# Matching a wanted mean nearest-neighbour distance within crystals that contain lanthanum

This search looks for a crystal with a mean nearest-neighbour distance of 2.792 Å, within 0.030 Å, among 11 crystals that contain lanthanum. Each candidate in turn gets a rev-vdW-DF2 calculation in CP2K.

Below, each candidate appears with its known mean atomic mass.

```json
[
  {"candidate": "LaAlGe", "structure": "I4_1md", "mean atomic mass (u)": 79.5},
  {"candidate": "LaRhSi3", "structure": "I4mm", "mean atomic mass (u)": 65.2},
  {"candidate": "LaIn3", "structure": "Cu3Au type", "mean atomic mass (u)": 120.8},
  {"candidate": "LaAlSi", "structure": "I4_1md", "mean atomic mass (u)": 64.7},
  {"candidate": "LaYAl4Rh6", "structure": "P6/mmm", "mean atomic mass (u)": 79.4},
  {"candidate": "La3TlC", "structure": "Pm-3m", "mean atomic mass (u)": 126.6},
  {"candidate": "LaSnPb2", "structure": "P4/mmm", "mean atomic mass (u)": 168.0},
  {"candidate": "LaIr3", "structure": "R-3m", "mean atomic mass (u)": 178.9},
  {"candidate": "LaGa2", "structure": "P6/mmm", "mean atomic mass (u)": 92.8},
  {"candidate": "LaTaP2Cl2", "structure": "R-3m", "mean atomic mass (u)": 75.5},
  {"candidate": "LaZrN2", "structure": "R-3m", "mean atomic mass (u)": 64.5}
]
```

The choice follows a trend in earlier results for crystals that contain lanthanum: where the mean atomic mass is higher, the mean nearest-neighbour distance is mostly larger as well. For the first candidate, LaYAl4Rh6, the calculation yields a mean nearest-neighbour distance of 2.611 Å. The result lies below the target. We move to a higher mean atomic mass and take LaGa2 (92.8 u), which yields 2.776 Å. This crystal is the one the search looks for, so the search ends here.